# Selection by minimum direct gap among crystals that contain strontium

Among 10 crystals that contain strontium, a crystal with a minimum direct gap of 1.4 eV is sought, within a tolerance of 0.1 eV. Each candidate is calculated in turn, with r2SCAN in the unnamed plane-wave code.

The table below lists the formation energy of the candidates, taken from previous calculations.

| candidate | structure | formation energy (eV/atom) |
|---|---|---|
| SrCdSn2P4 | I-4 | -0.3224 |
| BaSrHf2O6 | Pmm2 | -3.6351 |
| SrCaO2 | P4/mmm | -3.0452 |
| SrBiSbO6 | P312 | -1.7828 |
| SrTiSnPbO6 | Pmm2 | -2.5019 |
| SrTiAl2O6 | P4/mmm | -2.8795 |
| SrCaTe2 | P4/mmm | -1.9642 |
| Sr4Ti3O10 | I4/mmm | -3.4179 |
| BaSrCa2Sb2O | I4mm | -1.8966 |
| SrMgO2 | Cmcm | -2.8646 |

Earlier results for crystals that contain strontium show that those with a higher formation energy mostly have a smaller minimum direct gap. This trend guides the choice of candidates here.

First, SrCaO2 was calculated, giving 3.9 eV. The value lies above the target. The next calculation was for SrBiSbO6, which has a higher formation energy (-1.7828 eV/atom), and the result was 2.5 eV. The result exceeds the target. The next candidate is therefore SrCdSn2P4, whose formation energy is higher at -0.3224 eV/atom. Its result was 0.6 eV. The search ends here without a match. On the results so far and the rule that guided the search, the wanted crystal should have a formation energy between -1.7828 eV/atom and -0.3224 eV/atom, yet none of the untried candidates falls in that range. The closest result was that of SrCdSn2P4, at 0.6 eV.